Using RPBE in GPAW 26.7.0, we calculated the maximum atomic spin moment of one candidate at a time, looking among 8 crystals with the Heusler structure for a value of 1.44 μB within 0.10 μB. Before these calculations, the crystal structures had been relaxed with PBE.

Each candidate's density of states near the Fermi level had been calculated earlier. The values were as follows.

| candidate | DOS within 0.2 eV of the Fermi level (states/eV per atom) |
|---|---|
| VCo2Si | 0.797 |
| Co2RuSi | 1.022 |
| Mn2CdHg | 0.550 |
| MnNi2Sn | 0.640 |
| CrCo2Si | 0.541 |
| MnCo2Si | 0.312 |
| VCo2Sn | 0.894 |
| MnGaNi2 | 0.690 |

Earlier data on crystals with the Heusler structure showed a higher density of states near the Fermi level mostly paired with a smaller maximum atomic spin moment. The next candidate was chosen with this in mind.

We began with Mn2CdHg and obtained 3.70 μB. Since the last result was too high, a candidate with a higher density of states near the Fermi level was taken. For Co2RuSi (1.022 states/eV per atom), 1.46 μB was obtained. This crystal met the target within the tolerance, and the search ended after two runs.